The task is to find the biaxial strain in the (001) plane that brings the volume per atom of Sc2ZrAs2Se2 (Pmmm) to 20.96 Å³, within 0.07 Å³. Each run is an LDA calculation in GPAW. Only the settings -2, -1, 0, +1 and +2 % are open to us.

The search starts at 0 %, which gives 21.20 Å³.

At this point the value is too high. A known fact helps here: stretching a crystal usually gives it more volume. It points the search toward -1 %. The value for -1 % is 20.83 Å³. No available setting meets the target of 20.96 Å³. The neighbours -1 % and 0 % bracket it. Both results miss by more than the tolerance. The nearer one is -1 %, at 20.83 Å³. Between the two, a straight line crosses the target near -0.6 %.